At what biaxial strain in the (0001) plane does the band gap of AlGa2InO6 (R3) reach 2.747 eV, within 0.030 eV? To be settled by PBEsol calculations in VASP. Only -2.4, -1.2, 0, +1.2 and +2.4 % can be run, and nothing else is available.

The first calculation, at 0 %, comes out at 2.611 eV. Too low so far, and one run does not show which way to move. Second run at +1.2 %: 2.433 eV.

From a linear estimate the target lies at about −0.9 %. The run at −1.2 %, as near as is available, gives 2.753 eV. Inside the tolerance, so search finished. Total: three runs.